Calculations with mBJ in VASP are used to find the pressure at which Al2GaInO6 (R3) has a band gap of 4.810 eV, within 0.010 eV. Before these calculations, the structures were relaxed with PBE. Runs are possible only at the following settings: 0, 2, 4 and 6 GPa.

The initial calculation is performed at 2 GPa and yields 4.905 eV. The value exceeds the target. Since the direction is not known from a single run, a second run is made at 4 GPa, giving 4.991 eV.

A straight-line estimate through the last two points gives about −0.2 GPa. The nearest available setting is 0 GPa, and it yields 4.816 eV. The result is close enough to 4.810 eV, so the search is ended. In total, three runs were made.